## Which pressure gives the wanted mean nearest-neighbour distance for NaCl (rock salt)

Target: a mean nearest-neighbour distance of 2.783 Å for NaCl (rock salt), within 0.006 Å. The setting to vary is the pressure. All runs use PBE in CP2K 2026.2. Only 0, 1, 2, 3 and 4 GPa can be used. Other settings are not available for runs.

A first calculation at 0 GPa gives 2.850 Å.

The value so far is too high. It is known that pressure usually brings the atoms closer together. The next setting is therefore 1 GPa. It gives 2.816 Å.

The last two runs suggest, on a straight line, a setting of about 2.0 GPa. The nearest available one is 2 GPa. At 2 GPa, the value is 2.787 Å.

The target is met. The search ends here, after three runs.